In this exercise we look for the strain along [1-100] under uniaxial stress at which La2SO2 (P-3m1) has a volume per atom of 19.842 Å³, within 0.005 Å³. The calculations are done with CHGNet 0.3.0 in the chgnet package. Runs are available only at -3, -2, -1 and 0 %, and no intermediate settings may be used.

Our first run is made at -2 %, and it gives 19.816 Å³. At this stage the value is too low. It is known that stretching a crystal usually gives it more volume, and so the setting 0 % should bring the value closer to the target. The run gives 19.881 Å³. Drawing a straight line through the last two results, we expect the target near -1.2 %. We therefore run at -1 %, the closest setting available, and obtain 19.842 Å³. That is close enough to 19.842 Å³ to meet the tolerance, and the search is therefore finished.